Target: a volume per atom of 9.80 Å³ ± 0.01 Å³ for InBN2 (P-4m2). Setting varied: pressure. Method: PBEsol in ABINIT. Runs are available only at 0, 1.5, 3 and 4.5 GPa.

The first run, at 4.5 GPa, gives 9.73 Å³. The current value is too low, and pressure lowers the volume per atom. This points to 1.5 GPa as the next setting. It gives 9.86 Å³. From the last two runs, a straight line places the target at roughly 2.9 GPa, so the nearest available setting, 3 GPa, is run next and gives 9.80 Å³. This meets the target of 9.80 Å³ within the allowed deviation. No further runs are needed.

The runs described above are summarized below in chronological order.

| pressure (GPa) | volume per atom (Å³) |
|---|---|
| 4.5 | 9.73 |
| 1.5 | 9.86 |
| 3 | 9.80 |